Finding the biaxial strain in the (111) plane that gives MgO (rock salt) a chosen minimum direct gap

We want the biaxial strain in the (111) plane that brings the minimum direct gap of MgO (rock salt) to 6.662 eV, to within 0.040 eV. Calculations with G0W0@PBE in ABINIT 10.8.3 are used to find it. Before these calculations, the structures had been relaxed with PBEsol. Calculations are available only at the following settings: -1, 0, +1 and +2 %.

The first run, at 0 %, gives 7.182 eV. Since the result is too high and a single point says nothing about the direction, we add a run at -1 %, which gives 7.342 eV. The direction was wrong, so we go to the other side, to +1 %, and obtain 6.909 eV. The linear estimate from the last two runs is about +2.1 %, so the next run is at +2 %, the nearest available setting. It gives 6.638 eV. The result is within the tolerance, which ends the search.

The following table gives each run from the steps above, in the order in which they were made.

```
strain (%)	minimum direct gap (eV)
0	7.182
-1	7.342
1	6.909
2	6.638
```